The goal is to find the biaxial strain in its plane that gives AlCl3 (single layer) an electron affinity of 1.69 eV, within 0.01 eV. Calculations with HSE06@PBE in GPAW 26.7.0 are used for this. The structures used here come from an earlier relaxation with r2SCAN. The calculations can only be done at -2, -1, 0, +1 and +2 %.

The first calculation is at 0 %. The result is 1.79 eV.

This value is too high. One run does not show which way to go. So a second run is made at +2 %. It gives 1.98 eV.

A straight line through the last two runs reaches the target at about -1.1 %. The nearest available setting is -1 %. It gives 1.74 eV.

The last two runs define a straight line. This line reaches the target at roughly -1.6 %. The run at the nearest setting, -2 %, gives 1.69 eV.

This is within the tolerance. The search is complete.